Which of the films with (100) faces that contain oxygen has the wanted electron affinity

Which of 9 films with (100) faces that contain oxygen has an electron affinity of 4.284 eV, to within 0.100 eV? The electron affinity is calculated with PBEsol in the unnamed plane-wave code, one candidate at a time.

Earlier calculations give the band gap of each candidate, as listed below.

| candidate | crystal structure | film | band gap (eV) |
|---|---|---|---|
| YNbO4(100) | P2_1 | 15.3 Å | 2.60 |
| KNa2AsO4(100) | I-42m | 5.7 Å | 3.37 |
| ZrSO(100) | P4/nmm | 10.7 Å | 1.42 |
| Sr2ZrTiO6(100) | I4/m | 5.6 Å | 3.63 |
| Sr2ZrHfO6(100) | I4/m | 5.7 Å | 3.69 |
| ThSO(100) | P4/nmm | 5.9 Å | 2.39 |
| Ca4Bi2O(100) | I4/mmm | 9.4 Å | 0.24 |
| Ba2ZrO4(100) | I4/mmm | 4.2 Å | 2.86 |
| Mg9Zn4Sn2O15(100) | – | 13 Å, Sn at the surface | 0.72 |

For films with (100) faces that contain oxygen, earlier results link a larger band gap with a smaller electron affinity in most cases. That trend steers the choice of candidate.

Starting with Sr2ZrHfO6(100), the result is 1.617 eV.

Since the value is too low, ZrSO(100) is chosen for its smaller band gap of 1.42 eV. Its result is 4.446 eV.

Above the target, so the search moves to a larger band gap. YNbO4(100), with 2.60 eV, gives 4.236 eV.

This is the crystal in question, and the search ends.